Finding a crystal with a chosen density among crystals of space group P-6m2 that contain selenium

Among 15 crystals of space group P-6m2 that contain selenium, we search for one whose density is 6.952 g/cm³ within 0.100 g/cm³. The candidates are calculated one by one with PBE+D3(BJ), using GPAW.

We start from the known mean atomic mass of each candidate, listed here.

| candidate | mean atomic mass (u) |
|---|---|
| TiMoTe2Se2 | 92.8 |
| GaTlSe2 | 108.0 |
| ReSeS | 99.1 |
| VPSe4 | 66.3 |
| ReW2MoSe8 | 106.8 |
| TaBiSe4 | 117.6 |
| VBiSe4 | 96.0 |
| SnSeS | 76.6 |
| VSnSe2S2 | 65.3 |
| PtSeS | 102.0 |
| TaMo3Se8 | 91.7 |
| VAsSe4 | 73.6 |
| NbBiSe4 | 103.0 |
| TiSeS | 53.0 |
| W2Se3S | 106.1 |

Among crystals of space group P-6m2 that contain selenium, a higher mean atomic mass mostly goes with a higher density, according to earlier results. This guided which candidate to try next.

1. For VSnSe2S2, the first candidate, the calculated density is 5.469 g/cm³.
2. The result is below the target. We therefore pick SnSeS, whose mean atomic mass is higher at 76.6 u, and obtain 5.585 g/cm³.
3. Too low, so we move to a higher mean atomic mass. The candidate TiMoTe2Se2 has 92.8 u and gives 6.941 g/cm³.

This is within the tolerance of the target value, so this crystal is the one we wanted and no further candidates need to be checked.